Biaxial strain in the (001) plane and the in-plane stress of FeNi (P4/mmm)

We look for the biaxial strain in the (001) plane that brings the in-plane stress of FeNi (P4/mmm) to 3.7 GPa (tolerance 0.7 GPa), calculating with PBEsol in GPAW. Only the settings -2.4, -1.2, +1.2 and +2.4 % are available for runs.

The search begins at +2.4 %, with a result of 6.0 GPa. So far the result is too high. It is known that more stretching needs more tensile stress, so -1.2 % is the next setting to try. It gives -3.7 GPa. From a linear estimate the target lies at about +1.5 %. Running at the nearest setting, +1.2 %, yields 3.3 GPa. This matches the target of 3.7 GPa within tolerance. The search stops after three runs.